# Selection by maximum zone-centre phonon frequency without LO shift among crystals of space group Pnma

PBEsol calculations in VASP, one candidate at a time, seek a maximum zone-centre phonon frequency without LO shift of 285.2 cm⁻¹ (within 40.0 cm⁻¹) among 9 crystals of space group Pnma. Values of mean nearest-neighbour distance for the candidates, taken from earlier calculations:

| candidate | mean nearest-neighbour distance (Å) |
|---|---|
| YbH2 | 2.233 |
| PdSi | 2.430 |
| NiB | 1.947 |
| Li2HIO | 1.679 |
| HfPtSi | 2.547 |
| HfFeSi | 2.436 |
| SnS | 2.628 |
| PbI2 | 3.155 |
| Sr2Si | 3.167 |

Earlier results for crystals of space group Pnma show that a larger mean nearest-neighbour distance mostly goes with a lower maximum zone-centre phonon frequency without LO shift. This guides the choice among the candidates.

1. For PdSi, the first candidate, the maximum zone-centre phonon frequency without LO shift is 387.2 cm⁻¹.
2. The result is too high, so HfFeSi follows, with a larger mean nearest-neighbour distance of 2.436 Å. It yields 431.2 cm⁻¹.
3. HfFeSi moved the result away from the target, so the mean nearest-neighbour distance is not the only factor. The search continues. To bring the value down, SnS with a larger mean nearest-neighbour distance (2.628 Å) is calculated next: 275.0 cm⁻¹.

The value falls inside the tolerance, so the search stops with this crystal.